Screening of crystals that contain tantalum for a target density of states near the Fermi level

Among 11 crystals that contain tantalum, one with a density of states near the Fermi level of 0.52 states/eV per atom, within 0.02 states/eV per atom, was sought. The density of states near the Fermi level was calculated for one candidate at a time with SIESTA at the LDA level.

The table below gives the mean nearest-neighbour distance of each candidate, as obtained in earlier calculations.

| candidate | structure | mean nearest-neighbour distance (Å) |
|---|---|---|
| TaPtSeS3 | Pm | 2.414 |
| TaWO4 | Cmmm | 1.974 |
| HfTaSi | Fmmm | 2.620 |
| BaNaTa2O6 | P4/mmm | 2.153 |
| TaS | NiAs type | 2.480 |
| TaSbSe4 | Cm | 2.603 |
| ZrTaTeS3 | P3m1 | 2.551 |
| TaAs | P6_3/mmc | 2.513 |
| TiTaVSi6 | P2 | 2.496 |
| TaCu | WC type | 2.720 |
| TaNb3N4 | P-6m2 | 2.183 |

For crystals that contain tantalum, it was found earlier that the density of states near the Fermi level is mostly higher where the mean nearest-neighbour distance is larger. This trend is used in selecting candidates. The search was started with TaWO4. Its density of states near the Fermi level was found to be 0.42 states/eV per atom. Since the last result was too low, a candidate with a larger mean nearest-neighbour distance was taken. For BaNaTa2O6 (2.153 Å), 0.16 states/eV per atom was obtained. The result for BaNaTa2O6 moved away from the target, contrary to the rule of thumb. The mean nearest-neighbour distance is therefore not the only factor, and the search was continued. A result below the target was obtained, so HfTaSi was selected, having a larger mean nearest-neighbour distance of 2.620 Å. The calculation gave 0.52 states/eV per atom. The target of 0.52 states/eV per atom is thus met within the tolerance, and the search is concluded after three runs.